The aim here is to find the strain along [001] under uniaxial stress at which SrTe (rock salt) has a birefringence of -0.0134, to within 0.0020. The runs were done with PBE in Quantum ESPRESSO. Bear in mind that we can only look at -2.4, -1.2, 0, +1.2 and +2.4 %, since those are the settings for which runs can be done here.

The first run, at 0 %, gives 0.0000.

The result lies above the target. To learn which way to move, a second run was made at -1.2 %, and it gives 0.0086.

From the last two runs, a linear estimate places the target at about +1.9 %. At +2.4 %, the closest available setting, the result is -0.0148.

That meets the target within the tolerance, which ends the search after three runs.